## Search for a target ionisation energy among films with (110) faces

The aim is to find which of 9 films with (110) faces has an ionisation energy of 5.82 eV, within 0.20 eV. The ionisation energy is calculated for one candidate at a time with HSE06 in VASP 6.6.1. The geometries were taken from earlier relaxations with PBEsol. Values of the band gap from earlier calculations are available for the candidates and are summarised below.

```
candidate,crystal structure,film,band gap (eV)
SiGeO4(110),I4_1md,8.6 Å,4.96
GaSb(110),zinc blende,17.3 Å,1.09
ZnSnAs2(110),I-42d,4.1 Å,1.50
CdS(110),rock salt,17.2 Å,0.84
Pb2SeS(110),P4/mmm,12.0 Å,1.54
ZnCdTe2(110),I-42d,4.4 Å,2.98
Ba2PtH6(110),Cmce,8.2 Å,2.96
TiO2(110),rutile,13.0 Å,3.63
Mg5Zn5Te6S4(110),–,"11 Å, S at the surface",2.41
```

For films with (110) faces, earlier results indicate that the ionisation energy is mostly higher when the band gap is larger. This rule guided the next choice.

The search begins with ZnSnAs2(110), which gives 5.50 eV.

The value is under the target. Next is Pb2SeS(110), whose band gap is larger, at 1.54 eV. The result is 4.63 eV.

The value for Pb2SeS(110) is further from the target than expected from its band gap, which shows that band gap is not all that counts. Because the result is too low, Mg5Zn5Te6S4(110) is calculated next, as its band gap of 2.41 eV is larger. It gives 5.94 eV.

Since the result agrees with 5.82 eV, this crystal is the one that was looked for.